At which biaxial strain in the (0001) plane does the maximum zone-centre phonon frequency without LO shift of Al2AsP (R3m) come to 418.0 cm⁻¹, within 0.4 cm⁻¹? Calculations with PBEsol in VASP are used to answer this. The available settings were limited to -1, -0.5, 0, +0.5 and +1 %.

A first run is made at 0 % and gives 416.3 cm⁻¹. The result lies below the target. To find out which way to move, the next run is made at +0.5 %, which gives 414.5 cm⁻¹.

Linear estimation from the last two runs gives about -0.47 %. At -0.5 %, the closest setting available, the result is 418.1 cm⁻¹. With this value inside the tolerance, the search stops after three runs.